Pressure needed to reach a target lattice parameter a in NbIrRu2O8 (Imm2)

For NbIrRu2O8 (Imm2), the question is which pressure gives a lattice parameter a of 6.37 Å, within 0.01 Å. Calculations with r2SCAN, run in the unnamed plane-wave code, are used to answer it. The runs were limited to 0, 2.5, 5 and 10 GPa, and any answer has to be chosen from among these settings.

A first calculation at 0 GPa yields 6.46 Å. Because pressure usually shortens the lattice parameters, a result that is too high tells us which side to search on. The next run uses 2.5 GPa and gives 6.43 Å. The direction was right but the step too short. A run further on, at 5 GPa, gives 6.41 Å. Drawing a straight line through the last two points gives about 10.0 GPa for the target. The nearest setting we can use is 10 GPa. It gives 6.37 Å. That result is close enough to the target of 6.37 Å, and no further runs are needed.